I am searching for the strain along [1-100] under uniaxial stress that brings the mean nearest-neighbour distance of HfSiC2 (P3m1) to 1.941 Å, within 0.001 Å. Each run is a PBE calculation in CP2K. The settings open to me are -2.4, -1.6, -0.8 and 0 %, and nothing else.

The first run, at 0 %, gives 1.953 Å. Result is too high. From physics, stretching a crystal usually moves its atoms apart. Next I ran -0.8 %, and it gave 1.949 Å. A straight line through the last two runs reaches the target at about -2.40 %. The nearest setting available is -2.4 %, which gives 1.941 Å. -2.4 % gives 1.941 Å and meets the target of 1.941 Å. Total: three runs.